Candidates from a set of 11 crystals of space group P-4m2 are calculated one at a time with PBEsol in Quantum ESPRESSO 7.5, until one shows an effective electron mass of 0.203 mₑ within 0.020 mₑ.

Earlier calculations provide the band gap for every candidate, as the following table shows.

| candidate | band gap (eV) |
|---|---|
| In6AsP5 | 0.366 |
| Cd3HgS4 | 0.520 |
| B2SbP | 0.497 |
| ZnCd2HgS4 | 0.626 |
| RbCaInP2 | 0.816 |
| ZnCdSe2 | 0.702 |
| Rb4Al3GaO8 | 3.182 |
| ScBN2 | 0.533 |
| ZnHgS2 | 0.444 |
| Li12CrMoN8 | 1.926 |
| Cd2SeS | 0.653 |

The choice follows a trend from earlier results for crystals of space group P-4m2: those with a larger band gap mostly show a larger effective electron mass.

For Cd2SeS, the first candidate, we obtain an effective electron mass of 0.073 mₑ. The value falls short of the target, and we choose ZnCdSe2, whose band gap is larger at 0.702 eV. It gives 0.068 mₑ. For ZnCdSe2, the value departs from the target instead of approaching it, so band gap only partly guides the choice. We proceed with further candidates. Being below the target, this points to a crystal with a larger band gap, and RbCaInP2, at 0.816 eV, yields 0.204 mₑ. The result identifies this crystal as the one sought.